# Which of the crystals of space group Cmmm has the wanted Fermi velocity

Which of 11 crystals of space group Cmmm comes to a Fermi velocity of 3.3 ×10⁵ m/s, within 0.1 ×10⁵ m/s, is found by calculating the candidates one after another with PBE in CP2K 2026.2. The atomic positions and cell shapes come from an earlier relaxation with PBEsol, a different method from the one used for the values themselves. The mean atomic mass needs no new calculation, since it is known for every candidate. Here it is.

```
candidate  mean atomic mass (u)
CrW                       117.9
FeCo                       57.4
AgRh                      105.4
MnFe3                      55.6
TiVSi2                     38.7
TaNb                      136.9
TaW                       182.4
TiW                       115.9
FePt3                     160.3
TiNb                       70.4
TiW3                      149.8
```

Among crystals of space group Cmmm, a higher mean atomic mass has mostly gone together with a higher Fermi velocity in earlier results, and the search makes use of this.

1. Starting with AgRh, we find a Fermi velocity of 3.5 ×10⁵ m/s.
2. Too high, so we move to a lower mean atomic mass. The choice is FeCo, whose mean atomic mass is 57.4 u, and its result is 4.1 ×10⁵ m/s.
3. Against expectation, the result for FeCo is further from the target than before. The mean atomic mass is only part of the story, and the search proceeds. To bring the value down toward the target, we take TiVSi2, with a lower mean atomic mass of 38.7 u. Its result is 3.3 ×10⁵ m/s.

With this, the target of 3.3 ×10⁵ m/s is met within the tolerance, and the search among the crystals is over.